The target is a density of states near the Fermi level of 0.34 states/eV per atom, with a tolerance of 0.02 states/eV per atom, among 13 crystals of space group P3m1. Each candidate is calculated separately with r2SCAN+D3(BJ) in VASP 6.6.1. Every candidate has a known mean atomic mass, shown in the following table.

| candidate | mean atomic mass (u) |
|---|---|
| AlB2PN2 | 17.93 |
| HgSbAs | 132.42 |
| GaAuS2 | 82.70 |
| Si2GeC | 35.20 |
| TiWSe3S | 83.45 |
| InBP2 | 46.89 |
| TiTaSnS6 | 59.99 |
| Hf2TiTe2Se4 | 108.44 |
| HfTaSnSe6 | 105.78 |
| AlB3P2N2 | 18.67 |
| Ga2SbAsN2 | 60.69 |
| Sn2Se3S | 84.40 |
| ReMoTe2Se2 | 115.88 |

Earlier results for crystals of space group P3m1 show that those with a higher mean atomic mass mostly have a higher density of states near the Fermi level. That guides the choice of the next candidate. First up is Ga2SbAsN2. Its density of states near the Fermi level comes out at 0.13 states/eV per atom. The result is below the target, so I moved to a crystal with a higher mean atomic mass, namely ReMoTe2Se2 at 115.88 u. It gives 0.61 states/eV per atom. Linearly, the last two results point to a mean atomic mass near 84.84 u. The next candidate is Sn2Se3S, whose mean atomic mass of 84.40 u is nearest, and it gives 0.33 states/eV per atom. That is within the tolerance, so this crystal is the one being looked for.